Tuning the density of WMo3 (P2/m) by biaxial strain in the (001) plane

This section locates, by PBEsol calculations in VASP, the biaxial strain in the (001) plane for which the density of WMo3 (P2/m) equals 12.474 g/cm³ within 0.020 g/cm³. Calculations are available only at -0.75, 0, +0.75 and +1.5 %.

A first run at 0 % returns 12.680 g/cm³. It is known that stretching a crystal usually lowers its density. As the result was too high, the search moved to +0.75 % and obtained 12.574 g/cm³. From the last two runs, a linear estimate puts the target at about +1.46 %. The closest available setting is +1.5 %, which gives 12.468 g/cm³. This result lies within the tolerance, which ends the search after three runs.